The goal is a minimum optical phonon frequency of 167 cm⁻¹ for Ru (hcp), with a tolerance of 2 cm⁻¹, and the setting we vary is the biaxial strain in the (0001) plane. Each run is an EAM calculation in LAMMPS. We can only run the calculation at a fixed set of settings, namely -1, -0.5, 0, +0.5 and +1 %.

The first run, at +1 %, gives 181 cm⁻¹. So the opening run was at the edge of the range, and it gave too high a value. There is no room to go further out, which means every remaining candidate is on one side. We take 0 % next and get 159 cm⁻¹.

Using a straight line through the two latest runs, we'd expect the target at about +0.36 %. We run the nearest setting, +0.5 %, and get 168 cm⁻¹. So the result falls within the tolerance, and the search is finished after three runs.